I looked for a crystal among 12 films that contain antimony with an ionisation energy of 4.79 eV within 0.04 eV, calculating one candidate at a time with PBE+D3(BJ) in SIESTA. These values rest on structures relaxed with PBEsol. Below is the band gap of each candidate, taken from earlier calculations.

| candidate | crystal structure | film | band gap (eV) |
|---|---|---|---|
| Al4Ga2Bi3Sb3(11-20) | – | 9 Å, Bi at the surface | 0.537 |
| In5Sb3As2(110) | – | 12 Å, As at the surface | 0.550 |
| In5Sb3P2(110) | – | 12 Å, P at the surface | 0.399 |
| In5Bi2Sb3(110) | – | 12 Å, Bi at the surface | 0.599 |
| In6SbAs2P3(10-10) | P31m | 6.4 Å | 0.908 |
| ZnSb2O6(001) | P4_2/mnm | 4.7 Å | 0.987 |
| GaSb(10-10) | wurtzite | 14.9 Å | 0.514 |
| Al5Sb4As(11-20) | R3m | 8.6 Å | 0.766 |
| Al4Ga2Sb3P3(11-20) | – | 9 Å, P at the surface | 0.674 |
| AlIn2Sb3(100) | I-4m2 | 4.5 Å | 1.170 |
| GaInSb2(11-20) | P3m1 | 6.7 Å | 0.543 |
| InSb(110) | – | 12 Å, Sb at the surface | 0.697 |

The choice of candidates rests on earlier results for films that contain antimony: those with a larger band gap mostly have a higher ionisation energy.

I started with In5Bi2Sb3(110). Its ionisation energy comes out as 3.98 eV. The result is below the target, so I took In6SbAs2P3(10-10), with a larger band gap of 0.908 eV. It gives 5.04 eV. The last two results give a linear estimate of about 0.835 eV for the band gap. Among the remaining candidates, Al5Sb4As(11-20) is nearest at 0.766 eV. It gives 4.77 eV. This is the crystal in question. The search is finished after three runs.